To find the thickness of a film with (001) faces giving SiGeN2O (P2_1) a band gap of 2.67 eV (tolerance 0.02 eV), a series of PBEsol calculations was run in VASP. Runs are limited to 4.8, 9.6, 14.4 and 19.2 Å.

The search starts at 19.2 Å, with a result of 2.79 eV. Starting from an end setting gave a result that is too high. The search therefore proceeds in the one direction left open, to 14.4 Å, where the result is 2.76 eV.

Continuing in the same direction, a run at 9.6 Å gives 2.67 eV. This is within the tolerance, and the search ends.